We searched 10 crystals of three elements for one with a minimum direct gap of 3.99 eV, to within 0.10 eV. Candidates were calculated one after the other with HSE06@PBE in GPAW. All structures were taken from an earlier relaxation with PBEsol.

We list below the mean atomic mass of all candidates, which is known beforehand.

```json
[
  {"candidate": "Y4InN5", "structure": "Immm", "mean atomic mass (u)": 54.05},
  {"candidate": "ZnSiO3", "structure": "R32", "mean atomic mass (u)": 28.29},
  {"candidate": "Mg3Br4F2", "structure": "I4/mmm", "mean atomic mass (u)": 47.84},
  {"candidate": "NaYS2", "structure": "R-3m", "mean atomic mass (u)": 44.00},
  {"candidate": "GaInSe3", "structure": "C2/m", "mean atomic mass (u)": 84.29},
  {"candidate": "Ag2HgI4", "structure": "I-4", "mean atomic mass (u)": 131.99},
  {"candidate": "K2PbO3", "structure": "Cmcm", "mean atomic mass (u)": 55.57},
  {"candidate": "LaSCl", "structure": "P4/nmm", "mean atomic mass (u)": 68.81},
  {"candidate": "Zn5Cd3S8", "structure": "P3m1", "mean atomic mass (u)": 57.54},
  {"candidate": "KCdCl3", "structure": "cubic perovskite", "mean atomic mass (u)": 51.57}
]
```

The choice is guided by earlier results for crystals of three elements: those with a higher mean atomic mass mostly have a smaller minimum direct gap.

The first candidate is LaSCl, whose minimum direct gap comes out as 2.06 eV.

This is below the target, so we turned to ZnSiO3, whose mean atomic mass of 28.29 u is lower. Its result is 5.71 eV.

A straight line through the last two results puts the target at a mean atomic mass of about 47.38 u. Of the candidates left, Mg3Br4F2 comes nearest (47.84 u), and it gives 4.53 eV.

A linear estimate from the last two results places the target near a mean atomic mass of 56.79 u. The closest remaining candidate is Zn5Cd3S8, at 57.54 u, which gives 2.32 eV.

The linear estimate based on the last two results is a mean atomic mass of about 50.21 u. We therefore calculated KCdCl3, whose mean atomic mass of 51.57 u is the closest among those left, and obtained 4.04 eV.

This crystal is the one we were looking for, and the search ends here.